## Setting the thickness of a film with (10-10) faces so that AlInCu2O4 (P-3m1) has the required band gap

The band gap of AlInCu2O4 (P-3m1) is to be brought to 0.822 eV, within 0.010 eV, by choosing the thickness of a film with (10-10) faces. Each run is a PBE+U+D3(BJ) calculation in SIESTA. Structural relaxation had been carried out beforehand with PBE. Only 5.4, 8.1, 10.8 and 13.5 Å may be used as settings for the runs.

We start at 10.8 Å and obtain 0.566 eV. The result is too low. To find the direction a second run is needed: at 8.1 Å it gives 0.569 eV. Right direction, but not far enough. The next run, at 5.4 Å, gives 0.818 eV. The result agrees with the target of 0.822 eV within the tolerance, so no further runs are needed.